### Picking one of the crystals of two elements by its maximum zone-centre phonon frequency without LO shift

The task is to find which of 13 crystals of two elements reaches a maximum zone-centre phonon frequency without LO shift of 307.54 cm⁻¹ ±20.00 cm⁻¹. Candidates are run one by one with PW91 in VASP.

Each candidate's mean nearest-neighbour distance, from earlier calculations:

```
candidate    structure  mean nearest-neighbour distance (Å)
SiGe3              R3m                                2.448
SnSb         rock salt                                3.098
GeSn3            P-4m2                                2.762
HfN          rock salt                                2.269
Cu2O             Pn-3m                                1.864
ZrO2          P4_2/nmc                                2.082
NbRu            P4/mmm                                2.768
SiC        zinc blende                                1.897
TiCo         CsCl type                                2.579
Si7Ge            P-43m                                2.378
Pt3Sn       Cu3Au type                                2.878
CrSi2         fluorite                                2.455
NbN        zinc blende                                2.063
```

For crystals of two elements, previous calculations show mean nearest-neighbour distance and maximum zone-centre phonon frequency without LO shift mostly moving in opposite directions: a larger mean nearest-neighbour distance, a lower maximum zone-centre phonon frequency without LO shift. The choice follows from that.

I started with SiC. Its maximum zone-centre phonon frequency without LO shift comes out as 774.39 cm⁻¹. Too high. A larger mean nearest-neighbour distance should help, so GeSn3 (2.762 Å) comes next and yields 197.22 cm⁻¹. By a linear estimate the target needs a mean nearest-neighbour distance of about 2.597 Å. I ran TiCo (2.579 Å), the nearest remaining, and got 222.60 cm⁻¹. Linear estimate: the target sits at a mean nearest-neighbour distance near 1.967 Å. Of the remaining candidates, NbN (2.063 Å) is closest, giving 417.20 cm⁻¹. Joining the last two results by a straight line, the target falls at a mean nearest-neighbour distance of about 2.354 Å. Next is Si7Ge, at 2.378 Å: 485.52 cm⁻¹. That went against the rule of thumb: Si7Ge is further from the target, so more than the mean nearest-neighbour distance matters. Since the value is too high, the next candidate is CrSi2, whose mean nearest-neighbour distance is larger (2.455 Å). Result: 306.92 cm⁻¹. That is the one, so no further candidates need to be checked.